## Finding the pressure at which MnCoNi6 (R-3m) has the desired density

For MnCoNi6 (R-3m), the pressure is sought at which the density equals 8.841 g/cm³ to within 0.030 g/cm³. The calculations use MEAM in LAMMPS. Runs can be carried out at the following settings only: 0, 4, 8 and 16 GPa.

The first run, at 8 GPa, gives 9.002 g/cm³. The value obtained is too high. Physically, pressure raises the density. The search accordingly proceeds to 4 GPa, with a result of 8.834 g/cm³. This is within the tolerance, and the search ends here.